Target: a volume per atom of 29.20 Å³ within 1.00 Å³, among 11 crystals that contain iodine. Each candidate was calculated individually with rVV10 using the unnamed code.

Known values of the mean atomic mass for the candidates are as follows.

```
candidate  structure  mean atomic mass (u)
CdI2            P3m1                   122
H2C6S2I2O        P-1                    31
NiI2            C2/m                   104
Ga2IN           P3m1                    70
H3CI          P2_1/c                    28
PbI2            P3m1                   154
ZnSb2P2I2        R3m                    89
HC5SIO        P2_1/c                    26
PTeI            P3m1                    95
BaI2            R-3m                   130
PbH9C3I       P2_1/m                    27
```

For crystals that contain iodine, earlier results indicate that the volume per atom tends to be larger when the mean atomic mass is higher. This was used to select the next candidate.

The search starts with PbI2, which gives 42.77 Å³. The result is too high. The next candidate, NiI2, has a lower mean atomic mass (104 u) and gives 29.64 Å³. With this result within the tolerance, the search is complete. It required two runs.